We search for the biaxial strain in the (0001) plane that brings the density of Zn2SeS (P3m1) to 4.65 g/cm³ within 0.02 g/cm³, using MACE-MPA-0 in MACE. The available runs cover -4.5, -3, -1.5 and 0 % and no settings in between.

We start at 0 % and obtain 4.56 g/cm³.
The current result is too low, and stretching a crystal usually lowers its density. The search therefore tries -3 % next and obtains 4.76 g/cm³.
A straight line through the last two runs reaches the target at about -1.4 %. The nearest available setting is -1.5 %, which gives 4.66 g/cm³.
This lies within the tolerance around the target of 4.65 g/cm³, so the search stops after three runs.

The runs described above appear below in chronological order.

| strain (%) | density (g/cm³) |
|---|---|
| 0 | 4.56 |
| -3 | 4.76 |
| -1.5 | 4.66 |